## Searching crystals of three elements for a given minimum direct gap

The aim is to find, among 10 crystals of three elements, a crystal whose minimum direct gap is 3.01 eV, to within 0.10 eV. Candidates are calculated one after the other using PBE+rVV10L in VASP 6.6.1. The structures used here come from an earlier relaxation with PBEsol. The table below gives the known mean atomic mass for each candidate.

```
candidate	structure	mean atomic mass (u)
CsAgO	I4/mmm	85.6
Ca2SnO4	Pbam	37.6
ZrSiO4	Pmc2_1	30.6
CsCu2I3	Cmcm	106.8
TaAlO4	Pnc2	45.3
Si3Ge3N8	R3	29.6
AlInP2	F-43m	50.9
RbAg2I3	Cmcm	113.7
TaAlO4	P2/c	45.3
PbZrO3	cubic perovskite	69.3
```

Earlier results for crystals of three elements show that those with a higher mean atomic mass mostly have a smaller minimum direct gap, which helps guide the choice.

The first candidate is CsCu2I3, and its minimum direct gap comes out as 2.16 eV. That is below the target. Next comes PbZrO3, with a lower mean atomic mass of 69.3 u, and it gives 2.40 eV. Too low. Moving to a lower mean atomic mass, the next choice is AlInP2 (50.9 u), which yields 1.23 eV. AlInP2 breaks the rule of thumb, moving away from the target. So the mean atomic mass is only a rough guide, and the search goes on from here. To bring the value up, a crystal with a lower mean atomic mass is needed. Si3Ge3N8, with a mean atomic mass of 29.6 u, gives 3.14 eV. A straight line through the last two results puts the target at a mean atomic mass of about 31.0 u. Of the candidates left, ZrSiO4 comes nearest, at 30.6 u, and gives 3.05 eV. This crystal is within the tolerance, and the search is complete.